The target is a change in volume per atom of 3.30 %, with a tolerance of 0.10 %, and the candidates are 11 lead-doped crystals. Their change in volume per atom is calculated individually with PET-MAD-S 1.6 in UPET 0.3.1.

The distance to the site's neighbours of each candidate is known from earlier calculations and is listed in the following table.

| candidate | crystal structure | defect | mean distance to neighbours (Å) |
|---|---|---|---|
| ZnAg2SnS4 | I-4 | Pb-doped, cell of 32 atoms | 2.5342 |
| Na3In2Ag | Fd-3m | Pb-doped, cell of 24 atoms | 3.2172 |
| MgNi2Sb | Heusler | Pb-doped, cell of 32 atoms | 2.7189 |
| BaSrIn2O5 | Cc | Pb-doped, cell of 36 atoms | 2.7763 |
| La4InTe3 | I4/mmm | Pb-doped, cell of 32 atoms | 3.2388 |
| Ta2Al5Ag | P4/mmm | Pb-doped, cell of 32 atoms | 2.8875 |
| GaCd2AgTe4 | I-42m | Pb-doped, cell of 32 atoms | 3.0037 |
| Zr2Hf2TiN5 | R3m | Pb-doped, cell of 40 atoms | 2.4342 |
| In4Te3 | R-3m | Pb-doped, cell of 28 atoms | 3.2189 |
| ZrTiN2 | R-3m | Pb-doped, cell of 28 atoms | 2.4202 |
| VAlC2 | R3m | Pb-doped, cell of 28 atoms | 2.2417 |

In earlier results for lead-doped crystals, the distance to the site's neighbours and the change in volume per atom mostly move in opposite directions, a larger distance to the site's neighbours corresponding to a smaller change in volume per atom. This trend directs the search. The first candidate is Pb-doped BaSrIn2O5, whose change in volume per atom comes out as -0.63 %. Since the value is too low, the search moves to a smaller distance to the site's neighbours and takes Pb-doped VAlC2 (2.2417 Å), which yields 3.27 %. At 3.27 %, the value for Pb-doped VAlC2 lies within the tolerance, which concludes the search after two runs.